Suppose we need a crystal with a change in volume per atom of 4.953 %, within 0.200 %, from a set of 14 bismuth-doped crystals. Calculations with SevenNet-0+D3(BJ) in SevenNet are done for one candidate after another.

We begin from the distance to the site's neighbours of each candidate, known from earlier calculations and shown in the table below.

```
candidate,crystal structure,defect,mean distance to neighbours (Å)
Sn2SeS3,Pmc2_1,"Bi-doped, cell of 24 atoms",3.00
MoS2,P6_3/mmc,"Bi-doped, cell of 24 atoms",2.74
ZnCd5Se6,R3,"Bi-doped, cell of 24 atoms",2.83
TiSn2Se3S3,P3m1,"Bi-doped, cell of 36 atoms",2.77
In2CuAgTe2Se2,C2,"Bi-doped, cell of 32 atoms",2.77
SiS2,P2_1/c,"Bi-doped, cell of 36 atoms",2.66
K2BaMgP2O8,P-3m1,"Bi-doped, cell of 42 atoms",1.99
WMoTe2S2,P3m1,"Bi-doped, cell of 36 atoms",2.78
Cd2SeS,Pm,"Bi-doped, cell of 32 atoms",2.78
Mo4Te3Se2S3,P3m1,"Bi-doped, cell of 36 atoms",2.77
WMo3S8,Imm2,"Bi-doped, cell of 24 atoms",2.63
Ga4TeSeS2,P3m1,"Bi-doped, cell of 32 atoms",2.78
Mg2SiGeN4,Pc,"Bi-doped, cell of 32 atoms",2.16
Ga2TeSe,P-6m2,"Bi-doped, cell of 32 atoms",2.72
```

Earlier results help here. Among bismuth-doped crystals, those whose distance to the site's neighbours is larger mostly have a change in volume per atom that is smaller, and this guides the choice.

A first calculation for Bi-doped Ga4TeSeS2 yields a change in volume per atom of -0.595 %. Since the result is too low, we move to Bi-doped K2BaMgP2O8, whose distance to the site's neighbours of 1.99 Å is smaller. Its result is 5.118 %. The result agrees with 4.953 % within the tolerance, so this is the crystal that was sought.